Which crystal, of 12 films that contain molybdenum, reaches a net spin moment per atom of 1.10 μB, within 0.05 μB? Candidates are calculated singly with PBEsol in GPAW. The table lists the density of states near the Fermi level of each candidate, taken from earlier calculations.

```
candidate	crystal structure	film	DOS within 0.2 eV of the Fermi level (states/eV per atom)
Fe3Ni2Mo3(111)	–	8 Å, Mo at the surface	1.121
FeCoMoB4(001)	–	12 Å, Fe at the surface	0.354
CrFe2MoSi4(001)	–	9 Å, Cr at the surface	0.760
GaMo4S8(001)	F-43m	14.5 Å	0.522
MnMo(010)	Cmmm	8.5 Å	1.146
MoO2(100)	rutile	4.6 Å	0.727
Fe2Co3Mo(010)	–	12 Å, Mo at the surface	1.229
V2Mo3Si10(100)	–	8 Å, V at the surface	0.609
TaFe2MoSi4(001)	–	9 Å, Ta at the surface	0.717
Fe7Mo2(001)	–	13 Å, Mo at the surface	1.030
VWMo3C5(010)	–	14 Å, V at the surface	0.354
FeMo(010)	Cmme	8.3 Å	0.905
```

Earlier results for films that contain molybdenum suggest that a higher density of states near the Fermi level usually comes with a larger net spin moment per atom. The search uses this.

For Fe7Mo2(001), the first candidate, the net spin moment per atom comes out as 1.63 μB. Above the target. MoO2(100) has a lower density of states near the Fermi level, 0.727 states/eV per atom, and gives 0.34 μB. A straight line through the last two results puts the target at a density of states near the Fermi level of about 0.906 states/eV per atom. FeMo(010) comes nearest among those left, at 0.905 states/eV per atom, and gives 1.10 μB. This is the crystal that was looked for, so the search ends.